Question: which biaxial strain in the (001) plane brings the maximum zone-centre phonon frequency without LO shift of LiPd (CsCl type) to 397.9 cm⁻¹, within 0.7 cm⁻¹? Method: PET-OMAD-S in UPET. No setting other than -1, 0, +1 and +2 % is open for a run.

The first run, at 0 %, gives 388.5 cm⁻¹.

This is too low. One run does not show which way to go, so a second run is made at -1 %. It gives 397.8 cm⁻¹. The search ends here, after two runs. The result is within the tolerance.